Which of 10 films with (001) faces has a maximum atomic spin moment of 2.843 μB, within 0.090 μB? The maximum atomic spin moment is calculated with PBE in GPAW with local orbitals, one candidate at a time. The table lists the density of states near the Fermi level of every candidate, taken from earlier calculations.

```
candidate	crystal structure	film	DOS within 0.2 eV of the Fermi level (states/eV per atom)
Fe(001)	bcc	5.7 Å	1.385
Fe2CuAuP2(001)	–	8 Å, P at the surface	1.136
Co3Se4(001)	C2/m	5.4 Å	0.884
CoCu2(001)	I4/mmm	16.9 Å	0.871
GaMo4S8(001)	F-43m	14.7 Å	0.452
Fe2CuAuSb2(001)	–	8 Å, Sb at the surface	1.080
Fe2CuAuBi2(001)	–	8 Å, Bi at the surface	1.090
Mn2As(001)	P4/nmm	6.3 Å	1.231
MnSi(001)	P2_13	4.5 Å	0.634
Co2Ir(001)	C2/c	4.2 Å	1.267
```

The choice of the next candidate follows a trend from earlier results for films with (001) faces: where the density of states near the Fermi level is higher, the maximum atomic spin moment is mostly larger as well. Run 1: Co3Se4(001), with a maximum atomic spin moment of 0.668 μB. The result falls short of the target. Next comes Fe(001), whose density of states near the Fermi level is higher at 1.385 states/eV per atom. Result: 2.830 μB. The crystal meets the criterion, so no further candidate is needed. Total: two runs.